# Determination of the biaxial strain in the (001) plane at which ZrCS (C2/m) attains a given volume per atom

The volume per atom of ZrCS (C2/m) is to be brought to 15.43 Å³, with a tolerance of 0.04 Å³, by varying the biaxial strain in the (001) plane. All values are obtained from PBE calculations in VASP. It is assumed that runs are possible at -2, -1, 0, +1 and +2 % and at no other settings.

First, the calculation is carried out at -1 %. The result is 15.02 Å³.

The next setting is fixed by the observation that stretching a crystal usually gives it more volume. As the present value is too low, the run is made at +1 %. It gives 15.42 Å³. This is within the tolerance, and the search is ended.